The aim is to find the biaxial strain in the (001) plane at which the band gap of MgGa2O4 (spinel) reaches 3.44 eV, within 0.02 eV. This is determined with PW91 calculations in GPAW 26.7.0. The geometries were taken from earlier relaxations with LDA. Runs are available at 0, +1.5, +3 and +4.5 % and at no intermediate or further settings.

Starting at 0 %, the calculated value is 3.70 eV. The first run used a setting at one end of the available range, and the result was too high. Only settings on one side are therefore left, and +3 % was run next. It gave 3.43 eV. This is within the tolerance, so the search ends after two runs.